Searching crystals that contain lutetium for a target effective hole mass

This entry identifies which of 12 crystals that contain lutetium has an effective hole mass of 0.732 mₑ, within 0.080 mₑ. It calculates the effective hole mass for one candidate at a time with PBEsol in VASP 6.6.1. Earlier calculations provide the band gap of every candidate. The table shows these values.

| candidate | structure | band gap (eV) |
|---|---|---|
| LuYO3 | cubic perovskite | 0.82 |
| LuYV2O8 | I-4 | 2.61 |
| LaLuTaNbO8 | P2 | 3.50 |
| Lu2TaNbO8 | C2 | 3.57 |
| LuYSiGeO7 | P1 | 4.30 |
| LuYSi2O7 | C2/m | 4.70 |
| Lu2TaNbO8 | Immm | 2.36 |
| LuMgScO4 | I4mm | 2.66 |
| Lu2YAlO6 | R-3 | 3.94 |
| LuYSc2O6 | Imm2 | 3.35 |
| Lu3AsSe3 | R3m | 0.50 |
| LaLuScAlO6 | R3 | 3.78 |

For crystals that contain lutetium, earlier results link a larger band gap to a larger effective hole mass in most cases. The choice of the next candidate follows this trend. The search starts with LuYSiGeO7, whose effective hole mass comes out at 2.732 mₑ. Since the value lies above the target, the search picks LuYO3, whose band gap of 0.82 eV is smaller. It gives 0.734 mₑ. This crystal meets the target of 0.732 mₑ, so no further candidate follows.